# Finding the strain along [001] under uniaxial stress that gives Zn2SeS (P-4m2) the wanted minimum direct gap

Using PBE0@PBE in GPAW 26.7.0, we search for the strain along [001] under uniaxial stress that gives Zn2SeS (P-4m2) a minimum direct gap of 3.21 eV, within 0.01 eV. All structures used here had first been relaxed with PBE. The settings available for the runs were -1.2, 0, +1.2 and +2.4 %, and no others.

The search begins at +2.4 %, with a result of 3.18 eV. With the first run at an extreme setting and its value too low, every remaining setting lies on one side of it. Of these, we take 0 % next, and it gives 3.26 eV. A straight line through the last two runs reaches the target at about +1.5 %. The nearest available setting is +1.2 %, which gives 3.22 eV. Since the result now agrees with the target within the tolerance, no further runs are needed.